# Finding the biaxial strain in the (001) plane that gives In4AsP3 (Cm) the wanted volume per atom

I want to find the biaxial strain in the (001) plane at which In4AsP3 (Cm) has a volume per atom of 27.76 Å³, to within 0.02 Å³. The runs use MACE-MPA-0 in MACE. For reference, the settings that can be run are 0, +0.5, +1 and +1.5 %. Values in between cannot be computed directly.

At 0 % the result is 27.35 Å³. The value so far is too low. Since stretching a crystal usually gives it more volume, the next run moves to +0.5 %, which gives 27.49 Å³. A straight line through the last two runs reaches the target at about +1.46 %. The nearest available setting is +1.5 %, which gives 27.77 Å³. The target of 27.76 Å³ is now met within the tolerance, so the search ends after three runs.